## YIr2Si2 (I4/mmm): tuning the lattice parameter c through the pressure

The question is this. At which pressure does the lattice parameter c of YIr2Si2 (I4/mmm) reach 9.88 Å, within 0.01 Å? Calculations with SevenNet-0 in SevenNet 0.13.0 will answer it. Calculations are available only at the following settings: 0, 3, 6 and 9 GPa.

The first setting is 0 GPa. It gives 9.99 Å. So far the result is too high. It is known that pressure usually shortens the lattice parameters. The search therefore moves to 6 GPa. The value there is 9.92 Å.

On a linear estimate, the target lies at about 9.4 GPa. The nearest setting we can use is 9 GPa. There the value is 9.88 Å. That value falls within the tolerance, and the search stops here.